Target: a formation energy of -1.005 eV/atom ± 0.090 eV/atom, among 14 crystals of space group R3. Each formation energy is calculated individually with PBEsol in Quantum ESPRESSO.

Earlier calculations give the following values of mean nearest-neighbour distance for the candidates.

| candidate | mean nearest-neighbour distance (Å) |
|---|---|
| Ca2VBO6 | 1.69 |
| V2InTlO6 | 1.77 |
| LiHf2BiO6 | 2.08 |
| Co3Ni3Pd | 2.43 |
| Fe3RuSi4 | 2.28 |
| LiTaNbAgO6 | 1.98 |
| In2GeSnO6 | 2.00 |
| Mg2HfGeSe6 | 2.60 |
| NaLiMoSnO6 | 1.98 |
| CsLiBi2O6 | 2.17 |
| Al2Ga3Bi3O12 | 1.96 |
| Mg2ZrTiO6 | 1.97 |
| KV2HO6 | 1.72 |
| LiHgAs3O6 | 1.83 |

Earlier results for crystals of space group R3 show that those with a larger mean nearest-neighbour distance mostly have a higher formation energy. This guides the choice of the next candidate. Starting with Mg2HfGeSe6, we obtain a formation energy of -0.854 eV/atom. Too high. The next candidate, Co3Ni3Pd, has a smaller mean nearest-neighbour distance of 2.43 Å and gives 0.034 eV/atom. Contrary to the rule of thumb, Co3Ni3Pd moved the result away from the target. The mean nearest-neighbour distance alone does not decide. Since the value is too high, we choose LiHf2BiO6, whose mean nearest-neighbour distance is smaller at 2.08 Å. The result is -2.733 eV/atom. Joining the last two results by a straight line gives a mean nearest-neighbour distance of about 2.30 Å. Fe3RuSi4, with 2.28 Å, is nearest among those left and yields -0.603 eV/atom. The last two results, on a straight line, reach the target at a mean nearest-neighbour distance of about 2.24 Å. We take CsLiBi2O6 (2.17 Å), the nearest remaining, and get -1.023 eV/atom. This is the crystal the search was looking for.